Question for this entry: at which biaxial strain in the (001) plane does the density of MnCoNi2 (Pmmm) come to 8.833 g/cm³ (within 0.020 g/cm³)? I answer it with PBEsol runs in VASP 6.6.1. Runs are possible at -1.5, -0.75, 0, +0.75 and +1.5 % and at no other setting.

I started at 0 % and got 9.012 g/cm³.

So far the result is too high. I know that stretching a crystal usually lowers its density, so the next setting to try was +1.5 %. It gave 8.821 g/cm³. That matches 8.833 g/cm³ within tolerance. Done.